**Search among crystals that contain aluminium for a target volume per atom**

The aim is to find, among 12 crystals that contain aluminium, one with a volume per atom of 30.29 Å³, within 0.80 Å³. Candidates are calculated one by one with PET-MAD-S 1.6 in UPET 0.3.1. The table below lists the mean atomic mass already known for each candidate.

| candidate | mean atomic mass (u) |
|---|---|
| AlIn5Sb6 (P-4m2) | 111.0 |
| Al3B2As2N3 (R3m) | 29.4 |
| MgZrAlIr (F-43m) | 83.7 |
| GaAlN2 (I-42d) | 31.2 |
| AlGa2In3Sb6 (P3m1) | 103.5 |
| AlGa2InSb4 (Pm) | 96.0 |
| Nb3Al3C5 (P6_3/mmc) | 38.2 |
| Ti2AlCu (P2_1/m) | 46.6 |
| V2Al5 (P4/mbm) | 33.8 |
| TiAl3 (Cu3Au type) | 32.2 |
| Ba4SrAl9 (R3m) | 62.8 |
| AlGa3Sb2As2 (Cm) | 78.7 |

Earlier results for crystals that contain aluminium show that those with a higher mean atomic mass mostly have a larger volume per atom. This guides the choice.

The search starts with AlIn5Sb6, which gives 33.99 Å³. The result exceeds the target. Next is a crystal with a lower mean atomic mass, AlGa2InSb4 (96.0 u), which gives 30.55 Å³. This is the crystal sought, and the search ends.